Which of the sheets that contain bismuth has the wanted ionisation energy

We seek, among 13 sheets that contain bismuth, one with an ionisation energy of 5.971 eV (tolerance 0.060 eV). Candidates are calculated one by one with LDA in GPAW 26.7.0. The crystal structures had previously been relaxed with r2SCAN+D3(BJ). Earlier calculations give the band gap of each candidate, listed below.

```
candidate                     form  band gap (eV)
BiSbSe3                   3 layers          0.260
Bi2Sb4Te9             single layer          0.727
BiSbTe3               single layer          0.735
BiBr3                 single layer          2.859
SrBiS2F               single layer          0.739
Bi2TeSe2   turned 180°, Se over Se          0.823
BiSb5Te9              single layer          0.702
BiSb3Se6                  2 layers          0.303
BiSbTe2Se             single layer          0.722
BiI3                      2 layers          2.359
Bi2Se3                    3 layers          0.376
Bi2S2O                    2 layers          0.613
Bi2S3                 single layer          0.956
```

Earlier results suggest that, for sheets that contain bismuth, a larger band gap usually comes with a higher ionisation energy, so we choose accordingly. The calculation for Bi2Sb4Te9, taken first, gives 5.120 eV. Too low, so BiI3 is tried next, with its larger band gap of 2.359 eV. Result: 6.635 eV. Too high. We therefore take Bi2S3, whose band gap is smaller (0.956 eV), and obtain 6.568 eV. Since the value exceeds the target, we choose a smaller band gap: BiSbTe3 (0.735 eV), which gives 5.391 eV. From the last two results, a straight line places the target at about 0.844 eV in band gap. We take Bi2TeSe2 (0.823 eV) and obtain 5.931 eV. This is the crystal we were looking for, so the search ends here.